# Strain along [0001] under uniaxial stress needed for a chosen minimum direct gap in BN (P6_3/mmc)

This entry tracks a search for the strain along [0001] under uniaxial stress that brings the minimum direct gap of BN (P6_3/mmc) to 3.45 eV, within 0.01 eV, using optB88-vdW calculations in SIESTA 5.4.2. Calculations are available only at the following settings: 0, +1, +2 and +3 %.

A first calculation at 0 % yields 3.40 eV.

The first run sat at one end of the available settings and its value came out too low. That leaves only the settings on one side, so the next run uses +1 %, which gives 3.45 eV. That meets the target within the tolerance, which ends the search after two runs.